The lattice parameter a of MgTe2 (Pa-3) depends on the share of Mg replaced by Ca. We look for the share of Mg replaced by Ca at which it equals 7.60 Å, within 0.03 Å. All runs use r2SCAN in VASP 6.6.1. The allowed settings are 0, 25, 50, 75 and 100 %, and no others.

At 25 %, the calculation gives 7.20 Å. That is too low. A single point does not show the trend. A run at 75 % gives 7.45 Å. We keep going in the same direction, to 100 %. The value there is 7.58 Å. That is close enough to 7.60 Å. No further run is needed.